**Identification of a crystal with a prescribed maximum zone-centre phonon frequency without LO shift among crystals that contain calcium**

A maximum zone-centre phonon frequency without LO shift of 736 cm⁻¹, within 20 cm⁻¹, is sought among 10 crystals that contain calcium. For this purpose, the candidates are calculated individually with Quantum ESPRESSO 7.5 at the PBEsol level.

Earlier calculations provide the mean nearest-neighbour distance of every candidate, as summarised in the table below.

| candidate | mean nearest-neighbour distance (Å) |
|---|---|
| CaGeN2 (R-3m) | 1.881 |
| Ca3SeS2 (P-6m2) | 2.840 |
| SrCaNF (R3m) | 2.492 |
| Ca5Se4S (Immm) | 2.891 |
| CaSnN2 (R-3m) | 2.038 |
| CaHfN2 (P4/nmm) | 2.108 |
| SrCa2F6 (P-3m1) | 2.349 |
| CaTl3 (Cu3Au type) | 3.361 |
| SrCa2N2 (P-3m1) | 2.460 |
| CaTeO4 (I4_1/a) | 1.944 |

Among crystals that contain calcium, earlier results indicate that the maximum zone-centre phonon frequency without LO shift is mostly lower where the mean nearest-neighbour distance is larger. This trend was used in selecting candidates.

For CaGeN2, the first candidate, the maximum zone-centre phonon frequency without LO shift is calculated to be 957 cm⁻¹. A crystal with a larger mean nearest-neighbour distance is required because the result lies above the target. SrCa2F6, with a mean nearest-neighbour distance of 2.349 Å, is calculated next and gives 393 cm⁻¹. The straight line through the latest two results reaches the target near a mean nearest-neighbour distance of 2.064 Å. CaSnN2, whose mean nearest-neighbour distance of 2.038 Å is the closest of the remaining candidates, is calculated next and gives 791 cm⁻¹. A straight line through the last two results places the target at a mean nearest-neighbour distance of about 2.081 Å. Of the remaining candidates, CaHfN2 (2.108 Å) comes closest and gives 749 cm⁻¹. This crystal is thus the one sought, and no further candidates were calculated. In total, four runs were made.